# Searching sheets that contain selenium for a chosen electron affinity

Among 12 sheets that contain selenium, we look for one with an electron affinity of 3.79 eV, within 0.06 eV. The electron affinity is calculated with PBE+D3 using CP2K, for one candidate after another. These calculations start from structures that had been relaxed with PBE+D3(BJ), not with the method used for the values themselves.

Earlier calculations already give the band gap of each candidate, as listed in the table below.

```
candidate             form  band gap (eV)
Bi4Te5Se      single layer           0.93
In2Sb2Te3Se3      2 layers           0.37
GeSn2Se6      single layer           0.37
InCuP2Se6     single layer           0.52
InSe              4 layers           1.26
Bi2Sb4Te3Se6  single layer           0.79
SnSeS             3 layers           0.80
SnSe2             2 layers           0.63
GaSe          single layer           2.02
Ga2SeS        single layer           2.19
Ga2TeSe           4 layers           0.64
AlAuSe2           2 layers           0.57
```

The choice is guided by earlier results for sheets that contain selenium. In these, a larger band gap mostly comes with a smaller electron affinity.

The search starts with InCuP2Se6, which gives 4.52 eV.

This is too high, so a crystal with a larger band gap comes next: InSe, with 1.26 eV. It gives 4.20 eV.

Too high. GaSe, with a larger band gap of 2.02 eV, comes next. It yields 3.87 eV.

This is above the target. A larger band gap should help. Ga2SeS has a band gap of 2.19 eV, and its result is 3.82 eV.

This crystal therefore meets the target, and the search stops after four runs.